At what pressure does the change in volume per atom of GaN (wurtzite) come to -5.327 %, within a tolerance of 0.200 %? This is settled by calculations at the PBEsol level in Quantum ESPRESSO. Calculations are, however, available only at 3, 6, 9 and 12 GPa, so the answer must be drawn from these settings alone.

A first calculation at 6 GPa produces -2.898 %. To learn how the value responds, a second calculation is carried out at 12 GPa, the first having come out too high. It yields -5.395 %. This agrees with the target of -5.327 % to within the tolerance, and the search ends after two runs.